Which of 9 crystals of space group Pmn2_1 has a minimum optical phonon frequency of 62.8 cm⁻¹, within 4.0 cm⁻¹? To find out, the minimum optical phonon frequency is calculated for one candidate at a time with PBEsol in VASP 6.6.1. Each candidate's mean atomic mass, known beforehand, appears in the table that follows.

```
candidate  mean atomic mass (u)
GaHO2                      25.7
ScInN2                     46.9
Li3TaO4                    33.2
FeNiSi2                    42.7
HfTiN                      80.1
LiBiTeSe                  105.6
RuAsP                      69.0
OsSnO                     108.3
TaSbO4                     61.1
```

In earlier results for crystals of space group Pmn2_1, a higher mean atomic mass has mostly been accompanied by a lower minimum optical phonon frequency. We use this trend to decide which of the candidates to examine.

Taking FeNiSi2 first, we obtain 141.8 cm⁻¹. Since the value lies above the target, we turn to a crystal with a higher mean atomic mass, namely LiBiTeSe with 105.6 u, and obtain 26.6 cm⁻¹. Drawing a straight line through the two latest results, we expect the target near a mean atomic mass of 85.8 u. The closest remaining candidate is HfTiN (80.1 u), which yields 55.8 cm⁻¹. A straight line through the last two results puts the target at a mean atomic mass of about 74.0 u. Of the candidates left, RuAsP comes nearest, at 69.0 u, and it gives 133.8 cm⁻¹. At this point the search comes to an end without finding the crystal it was after. Both the guiding rule and the earlier results indicate a mean atomic mass between 69.0 u and 80.1 u, but among the candidates not yet tried there is none whose mean atomic mass lies between these bounds. The closest of the computed values was that of HfTiN, namely 55.8 cm⁻¹.